Which biaxial strain in the (0001) plane gives GaAlN2 (P3m1) a minimum direct gap of 2.634 eV within 0.020 eV? Calculations with PBE in FLEUR answer this. All structures were taken from an earlier relaxation with PBEsol. No settings other than -2, -1, 0, +1 and +2 % can be run.

We start at 0 % and obtain 2.879 eV. This is too high, and one run does not show which way to go. A second run at +1 % gives 2.819 eV. The last step helped but fell short. The run at +2 %, further along, gives 2.644 eV. The tolerance is met, and the search concludes.